The lattice parameter a of ZnHgS2 (R3m) and the pressure that delivers it

At what pressure does the lattice parameter a of ZnHgS2 (R3m) reach 3.913 Å, to within 0.006 Å? Calculations with PET-MAD-S 1.6+D3(BJ) in UPET answer the question. Only certain settings are open to the calculations here, namely 0, 2, 4 and 6 GPa.

The opening run is made at 0 GPa and returns 3.955 Å. Because pressure usually shortens the lattice parameters, a value that is too high points towards 4 GPa. Running that setting yields 3.869 Å. The linear estimate from the two latest runs is about 2.0 GPa. Running at 2 GPa, the nearest possible setting, gives 3.910 Å. This falls within the tolerance of the target, and the search ends after three runs.